Using GLLB-SC in GPAW 26.7.0, we searched among 10 crystals that contain germanium for one whose band gap is 6.28 eV, allowing a deviation of 0.10 eV, and calculated the candidates one by one. The structures used here were relaxed beforehand with PBEsol.

The mean atomic mass of every candidate is already known and is listed in the table below.

\begin{tabular}{lrr}
\hline
candidate & structure & mean atomic mass (u) \\
\hline
HfTiGe2O8 & Pm & 41.6 \\
Si5GeN8 & F-43m & 23.2 \\
GeSnO4 & P2\_1/c & 42.6 \\
Zr2Si2GeSnN8 & Pm & 38.7 \\
SiGeN2O & Cc & 28.9 \\
SiGe3Sn2N8 & Cm & 42.5 \\
Si2GeN4 & Imma & 26.4 \\
GeSe & R3m & 75.8 \\
MgTi2GeO6 & R3 & 28.9 \\
SiGe3C4 & P-43m & 36.8 \\
\hline
\end{tabular}

Within crystals that contain germanium, earlier results show the mean atomic mass and the band gap moving in opposite directions for the most part, with a higher mean atomic mass mostly meaning a smaller band gap, and this informed the order of the search. The first candidate was GeSe, whose band gap came out as 0.49 eV. Since the value lay below the target, the next candidate was SiGeN2O, which has a lower mean atomic mass of 28.9 u, and its calculation returned 6.23 eV. The search therefore stopped with this crystal as the one being looked for.